Search among crystals of three elements for a specified mean nearest-neighbour distance

A mean nearest-neighbour distance of 2.2390 Å, to within 0.0100 Å, is sought among 11 crystals of three elements. One candidate at a time is calculated with r2SCAN+D3(BJ) in VASP 6.6.1.

Each candidate is listed with its mean atomic mass, which is known beforehand.

```
candidate  structure  mean atomic mass (u)
ScNbF8          Amm2                  29.0
Ca2PbO4         Pbam                  50.2
Ga4TeSe3        P3m1                  80.4
Sn2SeS3           Cm                  68.8
TaNb3S8          R3m                  59.7
Cu2SeCl2        Pmmm                  55.4
W4Se7S            Cm                 110.0
BiSb3Se6          Cm                 104.8
W4Se5S3           Pm                 102.2
Sn2CS2        I4/mmm                  62.7
W2Se3S        Pmn2_1                 106.1
```

The choice is guided by earlier results for crystals of three elements, in which the mean nearest-neighbour distance is mostly larger where the mean atomic mass is higher. The first crystal calculated is Ga4TeSe3, with a mean nearest-neighbour distance of 2.4698 Å. As the value lies above the target, Ca2PbO4 is selected, having a lower mean atomic mass of 50.2 u. It gives 2.2200 Å. A straight line through the last two results puts the target at a mean atomic mass of about 52.5 u. Of the candidates left, Cu2SeCl2 comes nearest, at 55.4 u. It gives 2.2363 Å. This crystal is accordingly taken as the one that was looked for, and no further crystals are examined.